Finding the biaxial strain in the (001) plane that gives CoNi4Si10 (I4/m) a target mean nearest-neighbour distance

For CoNi4Si10 (I4/m), we search for the biaxial strain in the (001) plane that gives a mean nearest-neighbour distance of 2.3206 Å within 0.0010 Å, using PBEsol in VASP. Runs exist only at the following settings: -2, -1, 0, +1 and +2 %.

The search begins at -1 %, which gives 2.3033 Å. The value so far is too low. Since stretching a crystal usually moves its atoms apart, the search moves to 0 %, which gives 2.3097 Å. A straight line through the last two runs reaches the target at about +1.7 %. The nearest available setting is +2 %, which gives 2.3200 Å. With this result inside the tolerance, the search is complete.